### Adjusting the density of BaNi3O4 (Cmmm) by biaxial strain in the (001) plane

At which biaxial strain in the (001) plane does BaNi3O4 (Cmmm) have a density of 5.50 g/cm³, within 0.01 g/cm³? Calculations with r2SCAN in the unnamed code provide the answer. The calculations can only be run at the following settings: -4.5, -3, -1.5 and 0 %.

A first calculation at 0 % yields 5.36 g/cm³. As stretching a crystal usually lowers its density, and the present value is too low, the search moves towards -1.5 %. With this setting we obtain 5.43 g/cm³.

Drawing a straight line through the last two results, we expect the target near -3.0 %. We run the closest available setting, -3 %, and obtain 5.50 g/cm³. Since this lies within the tolerance, no further runs are needed. In total the search took three runs.

For reference, the runs described in this section are gathered below, listed in the order in which they were performed.

| strain (%) | density (g/cm³) |
|---|---|
| 0 | 5.36 |
| -1.5 | 5.43 |
| -3 | 5.50 |